The aim was to identify, among 13 crystals that contain sulfur, a crystal whose formation energy is −1.86 eV/atom to within 0.07 eV/atom, with each candidate calculated in turn by SevenNet-0 in SevenNet. The following table lists the mean atomic mass, already known, for each of the candidates.

```
candidate          mean atomic mass (u)
Sr6CSN2 (P4/mmm)                  59.78
La2ZrFeS6 (Fm-3m)                 61.72
GaTlTeS (Fmmm)                   108.44
SnS2 (Fd-3m)                      60.94
Rb4Ni3Pd3S8 (C2)                  60.76
K5AuCS (R3m)                      54.57
HfSn3S8 (P-4m2)                   65.92
LaTiSO2 (P4/mmm)                  50.17
CaCuSO (Pmmm)                     37.92
Mg2SeS (P6_3mc)                   39.91
Mg3ZnSO3 (Amm2)                   27.29
PbSO4 (Pmn2_1)                    50.54
SrSnSO2 (P4/mmm)                  54.08
```

The choice among the candidates is guided by earlier results for crystals that contain sulfur, in which a higher mean atomic mass mostly came with a higher formation energy.

For the first candidate, Mg2SeS, the calculation gives −1.32 eV/atom.

The value lies above the target, and the next candidate, Mg3ZnSO3, has a lower mean atomic mass of 27.29 u. It yields −1.89 eV/atom.

Since this lies within the tolerance, this crystal is the one that was looked for, and two runs were needed in all.